For MgSe (rock salt), the question is which isotropic strain yields a band gap of 1.82 eV within 0.03 eV. Calculations with PBE, carried out in the unnamed plane-wave code, provide the answer. It should be kept in mind that the calculations were restricted to -4.33, -1.32, 0, +2.22 and +5.85 %.

A first calculation at 0 % gives a value of 1.77 eV.

The value lies below the target. Since one run alone cannot show the direction, we try -1.32 % next and obtain 1.84 eV.

That result is close enough to the target, so no further runs are needed. In total the search took two runs.